The question is which of 14 crystals that contain titanium has a maximum zone-centre phonon frequency without LO shift of 339.0 cm⁻¹, within 10.0 cm⁻¹. I calculate the maximum zone-centre phonon frequency without LO shift with PBE+D3(BJ) in VASP, one candidate at a time. The table below lists the mean nearest-neighbour distance of each candidate from earlier calculations.

\begin{tabular}{lrr}
\hline
candidate & structure & mean nearest-neighbour distance (Å) \\
\hline
ZrTiI2N2 & Pmm2 & 2.3360 \\
TiSnTe4 & P2/m & 2.7931 \\
TiCdCl6 & C2 & 2.3912 \\
TiS2 & P-3m1 & 2.4082 \\
TiSnSe2S2 & P2/m & 2.5265 \\
Ti2IBrN2 & Pmm2 & 2.2378 \\
CaTiCl2O2 & Pmm2 & 2.1917 \\
Ti2CO2 & I-4m2 & 1.8801 \\
ZrTi2S6 & P-3m1 & 2.4628 \\
TiVS4 & P-3m1 & 2.3734 \\
TiPtS4 & P2/m & 2.4056 \\
TiPbCl6 & R3 & 2.4154 \\
TiZnCl2O2 & Pmm2 & 2.0935 \\
TiPBr & Pmmn & 2.4760 \\
\hline
\end{tabular}

I let earlier results for crystals that contain titanium guide the choice. In those, the maximum zone-centre phonon frequency without LO shift is mostly lower where the mean nearest-neighbour distance is larger. The first candidate is ZrTiI2N2, with a maximum zone-centre phonon frequency without LO shift of 653.2 cm⁻¹. Since the result lies above the target, I pick TiSnTe4, whose mean nearest-neighbour distance is larger at 2.7931 Å. It gives 246.9 cm⁻¹. The value is too low. Next is TiSnSe2S2, with a smaller mean nearest-neighbour distance of 2.5265 Å, and it gives 330.1 cm⁻¹. That is within the tolerance, so this is the crystal the search was for.